**Screening crystals that contain oxygen by effective electron mass**

Which of 11 crystals that contain oxygen has an effective electron mass of 0.276 mₑ, within 0.040 mₑ? Candidates are calculated one at a time, using PBE in Quantum ESPRESSO. These calculations start from structures relaxed with PBEsol.

The table lists the band gap for each candidate. The values come from earlier calculations.

| candidate | structure | band gap (eV) |
|---|---|---|
| BeSO4 | I-4 | 7.1 |
| Li6AsPO8 | Pm | 4.8 |
| Sr2HfSnO6 | P4/mbm | 3.0 |
| ScAlO3 | I4/mcm | 2.8 |
| TiSiO4 | F-43m | 4.1 |
| AlInO3 | P6_3/mmc | 2.4 |
| TiRuBi2O6 | R-3 | 0.3 |
| SiO2 | C222_1 | 5.6 |
| PtPb4O6 | R-3c | 0.4 |
| AlIn3O6 | R3 | 1.8 |
| Li2TaNbO6 | R-3 | 2.9 |

For crystals that contain oxygen, band gap and effective electron mass tend to rise together. Earlier results show a larger band gap mostly paired with a larger effective electron mass. This steers the choice.

First up: BeSO4, with a calculated effective electron mass of 0.617 mₑ. The value lies above the target. A candidate with a smaller band gap is needed. SiO2, at 5.6 eV, gives 0.555 mₑ. Too high. Li6AsPO8, with a smaller band gap of 4.8 eV, comes next. It yields 0.764 mₑ. The result for Li6AsPO8 moved away from the target. This goes against the rule of thumb. The band gap alone does not decide the outcome. Since the value exceeded the target, the next candidate had a smaller band gap. This was Sr2HfSnO6 (3.0 eV), which gave 0.378 mₑ. A straight line through the last two results puts the target at a band gap of about 2.5 eV. Of the remaining candidates, AlInO3 comes nearest, at 2.4 eV. It gives 0.275 mₑ. This is the crystal sought. The search ends.